### Setting the Fermi velocity of LiNi2Sn (Heusler) by biaxial strain in the (110) plane

Using FLEUR at the PBE level, we searched for the biaxial strain in the (110) plane giving LiNi2Sn (Heusler) a Fermi velocity of 5.06 ×10⁵ m/s, within 0.01 ×10⁵ m/s. Only -2, -1, 0, +1 and +2 % can be used as settings for the runs.

The first run, at -1 %, gives 5.25 ×10⁵ m/s.

Too high, but a single run gives no direction, so we added a run at +1 %. It gives 5.15 ×10⁵ m/s.

The last two points, joined by a straight line, meet the target at about +2.8 %. We used +2 %, the nearest setting, which gives 5.06 ×10⁵ m/s.

That meets the tolerance, and the search finishes after three runs.